## A target maximum atomic spin moment among crystals that contain boron

Calculations with revPBE in VASP are run on 10 crystals that contain boron in turn. The aim is a maximum atomic spin moment of 2.00 μB. The tolerance is 0.04 μB. The crystal structures were relaxed beforehand with PBE.

Each candidate has a density of states near the Fermi level from earlier calculations. These values are collected in the following table.

| candidate | DOS within 0.2 eV of the Fermi level (states/eV per atom) |
|---|---|
| MnCoB (Fmmm) | 0.8 |
| FeCoB (Fmmm) | 0.7 |
| CoRuB (Fmmm) | 0.9 |
| Fe2NiPdB2 (Fmm2) | 0.7 |
| CoNiB (Fmmm) | 0.9 |
| MnFe2NiB2 (Fmm2) | 0.6 |
| CoPdB (Fmmm) | 0.9 |
| Fe2CoNiB2 (Fmm2) | 0.9 |
| Fe2NiPtB2 (Fmm2) | 0.7 |
| Fe2NiRuB2 (Fmm2) | 0.8 |

In earlier results for crystals that contain boron, the density of states near the Fermi level and the maximum atomic spin moment mostly move in opposite directions. Candidates with a higher density of states near the Fermi level are therefore expected to have a smaller maximum atomic spin moment. This guides the choice.

The first candidate is MnCoB. Its maximum atomic spin moment comes out as 1.31 μB. This result is too low. The next candidate therefore has a lower density of states near the Fermi level. It is FeCoB, with a density of states near the Fermi level of 0.7 states/eV per atom. Its result is 1.99 μB. This crystal is the one that was looked for. The search ends here.